The volume per atom of BaTa2PbO6 (P4/mmm) is to reach 14.148 Å³ within 0.040 Å³. The biaxial strain in the (001) plane needed is found by calculations with MACE-MPA-0 in MACE 0.3.16. Runs are possible only at -2, -1, 0, +1 and +2 %.

Starting at 0 %, the result is 13.971 Å³. Current value: too low. Because stretching a crystal usually gives it more volume, the search moves to +1 % and obtains 14.148 Å³. The search is complete after two runs, as this result lies within tolerance.